## NbCo2 (cubic Laves): choice of biaxial strain in the (001) plane for a target volume per atom

At what biaxial strain in the (001) plane does the volume per atom of NbCo2 (cubic Laves) reach 12.749 Å³, within 0.030 Å³? Calculations with PBE in VASP answer this. The choice of setting is limited to -2, -1, 0, +1 and +2 %.

First run: 12.905 Å³ at +2 %. A value that is too high calls for a change of setting. It is known that stretching a crystal usually gives it more volume. This points to 0 %. With 0 %, the value is 12.634 Å³.

A linear estimate from the last two runs puts the target near +0.8 %. The run is made at +1 %, the closest available setting. The result is 12.768 Å³. The result meets the target within the tolerance. No further runs are needed.